Target: a band gap of 0.275 eV for Ba2NbInO6 (P4/mmm), within 0.007 eV. To get there, the pressure is changed and each run is calculated in VASP 6.6.1 with rSCAN. Structures used here were first relaxed at the r2SCAN level. Calculations are limited to 0, 1.5, 3 and 4.5 GPa.

Starting at 1.5 GPa, the calculation gives 0.373 eV. With the value above target, the next run goes to 3 GPa to see the trend. It gives 0.326 eV.

On a linear estimate the target lies at about 4.6 GPa. The closest setting that can be run is 4.5 GPa: 0.279 eV. Target reached, and the search ends after three runs.

Below are the runs, in the order they were done.

```
pressure (GPa)  band gap (eV)
1.5                     0.373
3                       0.326
4.5                     0.279
```